## Screening crystals that contain nitrogen for a target shear modulus

Which of 9 crystals that contain nitrogen has a shear modulus of 111.8 GPa, to within 3.0 GPa? To answer this, candidates are calculated one after another with PET-MAD-S 1.6 in UPET. Earlier calculations provide the formation energy for every candidate, as given in the following table.

| candidate | structure | formation energy (eV/atom) |
|---|---|---|
| B5As2P2N | R3m | -0.1441 |
| Ta4NbN5 | P-6m2 | -1.3534 |
| CaSnNCl | R3m | -1.1657 |
| ZrHfVN3 | P-3m1 | -1.6794 |
| RuWCN | Pmn2_1 | 0.0575 |
| Hf4TaN5 | I4/mmm | -1.7295 |
| AlGa2In3N6 | Cm | -0.4979 |
| ZrNbN2 | P4/mmm | -1.5211 |
| Y2ScInN4 | I-4m2 | -1.5094 |

For crystals that contain nitrogen, earlier results indicate that the shear modulus is mostly lower where the formation energy is higher. This trend is used to choose the next candidate.

The first candidate is RuWCN, with a calculated shear modulus of 60.0 GPa.

Since the result is too low, the search moves to a lower formation energy. The candidate AlGa2In3N6, whose formation energy is -0.4979 eV/atom, gives 79.3 GPa.

Drawing a straight line through the two most recent results, one expects the target at a formation energy of roughly -1.4332 eV/atom. Among those left, Y2ScInN4 (-1.5094 eV/atom) is nearest, and its result is 112.5 GPa.

This result matches the target within the tolerance, so the crystal is the one being looked for. The search required three runs.